The goal is to find which of 12 crystals that contain gallium has a minimum direct gap of 1.68 eV, within 0.07 eV. The minimum direct gap is calculated with PW91 in GPAW 26.7.0, one candidate at a time. For each candidate, the volume per atom is already known from earlier work. The table shows these values.

| candidate | structure | volume per atom (Å³) |
|---|---|---|
| AlGaSbAs | R3m | 26.6 |
| AlGaCu2O4 | P-3m1 | 10.9 |
| GaInO3 | R-3 | 11.6 |
| ScAlGaN3 | P3m1 | 9.9 |
| ScGaAsP | P3m1 | 25.2 |
| GaInP2 | P-4m2 | 23.6 |
| AlGaInAs3 | Imm2 | 25.4 |
| GaN | rock salt | 9.8 |
| GaAlP2 | R3m | 21.0 |
| GaInN2 | P3m1 | 14.0 |
| AlGa2N3 | P3m1 | 11.6 |
| GaAlP2 | P3m1 | 21.1 |

The choice of candidate follows earlier results. For crystals that contain gallium, the minimum direct gap mostly falls as the volume per atom rises.

The search begins with AlGaInAs3. Its minimum direct gap is 0.28 eV. This is too low. The next choice is GaInN2, which has a smaller volume per atom of 14.0 Å³. Its result is 0.21 eV. The result for GaInN2 moved away from the target, against the rule of thumb. So the volume per atom is not all that counts. The search continues. Since the value is too low, the search moves to a smaller volume per atom. The next candidate is GaN, with 9.8 Å³. It gives 2.25 eV. A straight line through the last two results puts the target at a volume per atom of about 11.0 Å³. Of the remaining candidates, AlGaCu2O4 comes nearest, with 10.9 Å³. It gives 1.89 eV. This is too high. The next choice is GaInO3, which has a larger volume per atom of 11.6 Å³. Its result is 1.69 eV. This crystal meets the target. No further candidates need to be checked.